The search covers 13 crystals that contain titanium. The goal is a density within 0.100 g/cm³ of 8.796 g/cm³, computed with PBE in Quantum ESPRESSO for one candidate after another.

The table lists the known mean atomic mass of every candidate.

```
candidate   structure  mean atomic mass (u)
HfTi6C7          R-3m                  39.3
Ti4ZnCd          Cmmm                  61.5
TiIn3N4         Pm-3m                  56.0
La2TiFeO6      P4/mmm                  47.8
SrHfTiPbO6        I-4                  61.7
TiTaGe4          F222                  86.6
HfTi2VSi4        Pmmm                  54.7
CaLa2TiO6         R-3                  46.2
TiInAs2          P3m1                  78.1
TiMoN          I4_1md                  52.6
Ti2O3            Pnma                  28.7
Ca2TiSiO6       Fm-3m                  25.2
TiC         rock salt                  29.9
```

Earlier calculations on crystals that contain titanium show mean atomic masses and densities rising mostly together: a higher mean atomic mass tends to come with a higher density. The search relies on this.

Ti4ZnCd is calculated first and gives 5.883 g/cm³.

The result lies below the target. A crystal with a higher mean atomic mass comes next, TiTaGe4 (86.6 u), and gives 8.833 g/cm³.

The result meets the target, so this crystal ends the search.